Question: at which biaxial strain in the (010) plane does the volume per atom of Al2Ga2SbAs2P (Aem2) reach 22.516 Å³, within 0.070 Å³? Calculations with GFN1-xTB in tblite answer it. Runs are available only at -4.5, -3, -1.5 and 0 %.

The search starts at 0 %. The result is 23.491 Å³.

The value is too high, and stretching a crystal usually gives it more volume. So -3 % comes next. It gives 22.689 Å³.

The value moved the right way, not far enough. Going on to -4.5 % gives 22.328 Å³.

The search ends without a match. -4.5 % and -3 % are neighbours, and 22.516 Å³ falls between their results. Neither is close enough. Closest: -3 % at 22.689 Å³. Linear interpolation puts the target near -3.7 %.